We look for the share of Y replaced by Zr that brings the Young's modulus of YB2 (P6/mmm) to 463.40 GPa within 7.00 GPa, calculating with PET-OMAD-S in UPET. We can perform runs at 0, 25, 50, 75 and 100 %, but at no other settings.

The first run, at 25 %, gives 363.16 GPa.

The value lies below the target, and a single point does not tell the direction, so we try 75 % next and obtain 445.18 GPa.

The value moved toward the target but did not reach it. Going further, to 100 %, gives 463.12 GPa.

That is within the tolerance, and no further run is needed.